Our goal here: a band gap of 3.43 eV for GaN (wurtzite), within 0.02 eV, by choosing the right pressure. All runs are done with G0W0@PBE in VASP 6.6.1. The geometries come from an earlier relaxation with PBEsol. The settings we are able to run are 0, 3, 6, 9 and 12 GPa, and no others.

At 6 GPa, our first calculation gives 3.31 eV. The value is below the target, but from a single run we cannot tell the direction. A second run at 9 GPa gives 3.43 eV. That falls within the tolerance, so the search is finished.